The aim is to find the biaxial strain in the (001) plane at which Ta2O5 (Pmmn) has a density of 6.88 g/cm³, to within 0.03 g/cm³. Calculations use SevenNet-l3i5+D3(BJ) in SevenNet. Runs are possible only at 0, +1.5, +3 and +4.5 %, so the answer is limited to these settings.

At 0 %, the first result is 7.48 g/cm³. The value so far is too high. Since stretching a crystal usually lowers its density, the next run moves to +1.5 %. It gives 7.27 g/cm³.

The straight line through the last two results meets the target at roughly +4.3 %. Running at the nearest setting, +4.5 %, gives 6.88 g/cm³. This is within the tolerance, so the search stops here.

Table of runs to date, in the order performed:

| strain (%) | density (g/cm³) |
|---|---|
| 0 | 7.48 |
| 1.5 | 7.27 |
| 4.5 | 6.88 |